A search over crystals of three elements for a target minimum direct gap

Here is the question. Which of these 13 crystals of three elements has a minimum direct gap of 1.1 eV, within 0.2 eV? We calculate the minimum direct gap one candidate at a time, with HSE06 in VASP. The atoms were not relaxed in these runs. That step had been done before, with PBE. For each candidate, the mean atomic mass is already known. Here it is:

```
candidate,mean atomic mass (u)
AlIn3As4 (P-43m),83.89
ZnHgSe2 (R3m),105.98
Sc3GaN4 (Cmmm),32.58
Si3Ge3N8 (Pm),29.59
Al4Ga3As7 (R3m),60.11
K4ZnP2 (R-3m),40.53
ZnSnO3 (R32),46.42
Al2InN3 (P-3m1),35.13
In2CS (R3m),68.43
Na3ScCl6 (P2_1/c),32.66
Al6As5P (P31m),47.29
SiPbO3 (R32),56.66
ZnCdSe2 (P-4m2),83.93
```

For crystals of three elements, a higher mean atomic mass mostly goes with a smaller minimum direct gap. That is what earlier results show. So it guides which candidate we pick. First up is Al6As5P, which gives 2.6 eV. Too high. We move to Al4Ga3As7, whose mean atomic mass is higher at 60.11 u. That gives 1.6 eV. The last two results define a straight line. That line reaches the target near a mean atomic mass of 66.52 u. So we take In2CS, at 68.43 u, and get 0.3 eV. Here is where the search ends. The results so far, together with the rule we searched by, put the wanted crystal at a mean atomic mass between 60.11 u and 68.43 u. None of the untried candidates falls in that window. The closest we got was Al4Ga3As7, at 1.6 eV. That took three runs in total.